Which of the crystals of space group R3m that contain sulfur has the wanted formation energy

Among 8 crystals of space group R3m that contain sulfur, we look for one with a formation energy within 0.0300 eV/atom of -0.8640 eV/atom. Calculations with PBE in VASP 6.6.1 are run for one candidate at a time.

The following table gives the known mean atomic mass for each candidate.

| candidate | mean atomic mass (u) |
|---|---|
| Zn4TeSeS2 | 66.53 |
| Ge4SnTe4S | 95.17 |
| MgZn3CdS5 | 49.32 |
| Mg4CdS5 | 36.99 |
| Cu3AgSO | 57.76 |
| Mg2Cd3SeS4 | 59.31 |
| Zn3CdS4 | 54.60 |
| ScAuTeS | 100.40 |

The choice is guided by earlier results for crystals of space group R3m that contain sulfur, in which a higher mean atomic mass mostly comes with a higher formation energy.

1. We begin with ScAuTeS. Its formation energy comes out as -0.7255 eV/atom.
2. To bring the value down, we pick a crystal whose mean atomic mass is lower: Ge4SnTe4S, at 95.17 u. The result is -0.1509 eV/atom.
3. Contrary to expectation, the result for Ge4SnTe4S lies further from the target. The mean atomic mass is only a rough guide, and we continue. Since the value is too high, we choose MgZn3CdS5, whose mean atomic mass is lower, at 49.32 u. Its result is -0.8711 eV/atom.

The search is therefore complete after three runs, and this crystal is the answer.